The search covers 11 crystals that contain silver, looking for one with an elastic constant C12 of 105 GPa, within 4 GPa. Each candidate is calculated separately with PET-OMat-S in UPET 0.3.1. Earlier calculations give the formation energy of each candidate, as listed below.

| candidate | formation energy (eV/atom) |
|---|---|
| CoAg2Sb (Heusler) | 0.4374 |
| Co3Ag (P6_3/mmc) | 0.2977 |
| AgSn3 (I4/mmm) | 0.0459 |
| Ti2AgPt (P4/mmm) | −0.4140 |
| CuAgPd2 (Heusler) | −0.0308 |
| Cs2CrAgCl6 (P-3m1) | −1.5681 |
| Ag4Pt3Ir (P-6m2) | 0.0750 |
| InAgAu3 (P3m1) | −0.0840 |
| AlAgTe2 (I-42d) | −0.3689 |
| GaAgHg2Te4 (I-42m) | −0.2239 |
| Zr2AgPt (P4/mmm) | −0.4854 |

A pattern from earlier results for crystals that contain silver helps here: those whose formation energy is higher mostly have an elastic constant C12 that is higher. For CuAgPd2, the first candidate, the result is 130 GPa. Since the result is too high, the search turns to AlAgTe2, whose formation energy is lower at −0.3689 eV/atom. Its result is 36 GPa. A straight-line estimate from the last two runs calls for a formation energy of around −0.1207 eV/atom. Next comes InAgAu3, the nearest remaining candidate at −0.0840 eV/atom, which gives 102 GPa. That is close enough to the target to end the search, after three runs, with this crystal.